Using VASP 6.6.1 with PBEsol, we search for the thickness of a film with (001) faces at which the electron affinity of HfO2 (P2_1/c) equals 3.40 eV, allowing 0.02 eV. The geometries used here come from earlier relaxations with PBE. Runs can be performed at 5.3, 7.9, 10.6 and 13.2 Å, but not at any intermediate setting.

Starting at 10.6 Å, we obtain 3.01 eV. The result falls short of the target, and with one point the direction is unclear. At 13.2 Å we obtain 3.39 eV. This lies within the tolerance, which completes the search.